### The strain normal to the plane of Sb2TeSe2 (R-3m) as a function of biaxial strain in the (0001) plane

The target is a strain normal to the plane of -2.15 % for Sb2TeSe2 (R-3m), within 0.20 %. We calculate with PBE+D3(BJ) in VASP 6.6.1 to locate the biaxial strain in the (0001) plane that gives it. Runs are available at -2, -1, +1 and +2 % and at no other setting.

Our first run uses +1 % and returns -1.12 %. It is known that a crystal that is stretched in a plane usually gets thinner across it. As the present result is too high, the search continues with +2 % and finds -2.23 %. This falls inside the tolerance, and no further run is needed. Interpolation between the calculated points gives about +1.93 % for exactly -2.15 %.